Sought: a crystal among 14 crystals with the antifluorite structure with a minimum optical phonon frequency of 129.3 cm⁻¹, to within 8.0 cm⁻¹. Calculations use PBEsol in VASP, one candidate after another. Each candidate's mean nearest-neighbour distance is known from earlier calculations and appears in the following table.

```
candidate  mean nearest-neighbour distance (Å)
Mg2Sn                                    2.919
Mg2Cu                                    2.692
Pt2P                                     2.466
Zn2Pb                                    2.823
Sn2Pb                                    3.172
In2Pd                                    2.753
Li2Se                                    2.575
Al2Rh                                    2.520
Co2Si                                    2.257
Ni2Si                                    2.276
Mg2Pd                                    2.706
Li2S                                     2.449
Na2S                                     2.817
Al2Ir                                    2.532
```

For crystals with the antifluorite structure, earlier results show that the minimum optical phonon frequency is mostly lower when the mean nearest-neighbour distance is larger, so the next candidate is chosen with that in mind.

1. Sn2Pb comes first. Its minimum optical phonon frequency is 71.0 cm⁻¹.
2. The value falls short, so the next candidate has a smaller mean nearest-neighbour distance: Zn2Pb (2.823 Å), giving 97.6 cm⁻¹.
3. A straight line through the last two results puts the target at a mean nearest-neighbour distance of about 2.407 Å. Of those left, Li2S comes nearest (2.449 Å), and it gives 337.9 cm⁻¹.
4. Linear estimate from the last two results: a mean nearest-neighbour distance of about 2.774 Å. The closest remaining candidate is In2Pd, at 2.753 Å, giving 131.2 cm⁻¹.

This crystal is the one that was looked for, so the search ends here.